Problem: at which share of In replaced by Ga does the lattice parameter b of Sc2AlIn3N6 (C2/m) reach 9.254 Å, to within 0.020 Å? We answer this with LDA calculations in VASP. Keep in mind that calculations are available only at 0, 33.3, 66.7 and 100 %, so the answer has to be one of these settings.

At 0 %, the first calculation yields 9.529 Å. Result of the first run, at an extreme setting: too high. Settings on one side are therefore excluded, and 33.3 % is run next. It gives 9.452 Å. The last step went the right way but not far enough, so we go further, to 66.7 %. This gives 9.245 Å. The result lies within the tolerance, and we are done.